The aim is to find which of 14 crystals that contain calcium has a volume per atom of 28.26 Å³, to within 1.00 Å³. The volume per atom is calculated for one candidate at a time with PBE in VASP. The candidates, with their previously known mean atomic masses, are these:

```
candidate   structure  mean atomic mass (u)
Ca3P         P6_3/mmc                 37.80
CaYS6           Pm-3m                 40.17
Ca2B             R-3m                 30.32
Ca2Se           P-4m2                 53.04
CaTeI3           P6mm                109.68
CaLa3           Fm-3m                114.20
CaAlO4          P-43m                 21.84
Ca3Si2N         P-6m2                 31.74
CaS3           I4/mmm                 34.06
CaSi2N2          Immm                 24.85
CaPtS3           P4mm                 66.27
CaHf4          P6/mmm                150.81
CaB2           P6/mmm                 20.57
CaH3       Cu3Au type                 10.78
```

Earlier results for crystals that contain calcium show that those with a higher mean atomic mass mostly have a larger volume per atom, and this guides the choice of candidates. Ca2Se is taken first, and its volume per atom is 33.06 Å³. This is too high, so a crystal with a lower mean atomic mass comes next: Ca3P, whose mean atomic mass is 37.80 u. It gives 28.40 Å³. This crystal is therefore the one being looked for.